**Crystals of two elements screened for a prescribed mean nearest-neighbour distance**

A mean nearest-neighbour distance of 1.7286 Å, within 0.0500 Å, is the target of this search among 14 crystals of two elements. For each candidate, the mean nearest-neighbour distance is obtained from a separate revPBE+D3 calculation in SIESTA 5.4.2.

Known values of the mean atomic mass for the candidates are collected in the table below.

\begin{tabular}{lr}
\hline
candidate & mean atomic mass (u) \\
\hline
BaS (rock salt) & 84.7 \\
GaSe (P-6m2) & 74.3 \\
AlSb (zinc blende) & 74.4 \\
Li2Te (antifluorite) & 47.2 \\
Na2O (Pnma) & 20.7 \\
ZnS (wurtzite) & 48.7 \\
HgS (wurtzite) & 116.3 \\
Si3N4 (P6\_3/m) & 20.0 \\
BiI (C2/m) & 167.9 \\
ZnF2 (Pbcn) & 34.5 \\
CdS (zinc blende) & 72.2 \\
GeO2 (Pbcn) & 34.9 \\
BiF3 (Fm-3m) & 66.5 \\
MgI2 (R-3m) & 92.7 \\
\hline
\end{tabular}

Earlier results for crystals of two elements show that those with a higher mean atomic mass mostly have a larger mean nearest-neighbour distance. This is used to guide the choice of candidates.

1. For GaSe, the first candidate, the calculated mean nearest-neighbour distance is 2.4814 Å.
2. The last result exceeds the target. A candidate with a lower mean atomic mass is therefore calculated: Si3N4 (20.0 u), which yields 1.7430 Å.

The search ends here, since this crystal reaches the target of 1.7286 Å within the tolerance after two runs.